I am looking for the biaxial strain in the (110) plane at which the volume per atom of Zr3HfC4 (Pm-3m) comes to 13.05 Å³ (within 0.05 Å³), using PET-OMat-S in UPET 0.3.1. For this question I am limited to the settings -2.4, -1.2, 0, +1.2 and +2.4 %, and I cannot place runs between them.

My first calculation was at 0 %. The result is 12.92 Å³. The value so far was too low. Since stretching a crystal usually gives it more volume, I moved to +2.4 %, on the side this points to, and obtained 13.39 Å³. On a linear estimate through the last two runs, the target lies at about +0.7 %. I used +1.2 %, the nearest available, and obtained 13.15 Å³. Neither 0 % nor +1.2 % gives a result within the tolerance, although they are neighbouring settings and the target of 13.05 Å³ lies between their results. The nearest I can get is +1.2 %, with 13.15 Å³. By a straight line between the two results, the target would be reached at about +0.7 %.